## Which of the crystals that contain arsenic reaches a target density

Among 13 crystals that contain arsenic, we look for a crystal whose density equals 3.505 g/cm³ within 0.200 g/cm³. Each candidate is calculated in turn with MACE-MPA-0 in MACE.

The table below lists the mean atomic mass of each candidate, which is known beforehand.

| candidate | structure | mean atomic mass (u) |
|---|---|---|
| AlIn2BAs4 | Pmm2 | 70.89 |
| MgAgAsS3 | Cc | 50.55 |
| Ca2Si2AsP2Cl3 | Cm | 37.95 |
| Nb2AsP | Pmm2 | 72.93 |
| Zn2SiGeAs4 | Pc | 66.40 |
| AlGa7As7P | Cm | 66.90 |
| AuSiAs | half-Heusler | 99.99 |
| Ga5AsP2N2 | I-4m2 | 51.35 |
| MgSiAs2 | R-3m | 50.56 |
| Ta4Sb3AsO16 | P2 | 59.17 |
| Rb3As | P6_3/mmc | 82.83 |
| AlAs | rock salt | 50.95 |
| Li4Mg4As3P | P-43m | 31.73 |

Earlier results for crystals that contain arsenic show that those with a higher mean atomic mass mostly have a higher density, and this trend guides the choice among the candidates.

The search begins with AuSiAs, which yields 8.235 g/cm³. Being above the target, this points to a crystal with a lower mean atomic mass, and MgAgAsS3, at 50.55 u, yields 3.641 g/cm³. This crystal therefore matches the target of 3.505 g/cm³, and the search stops after two runs.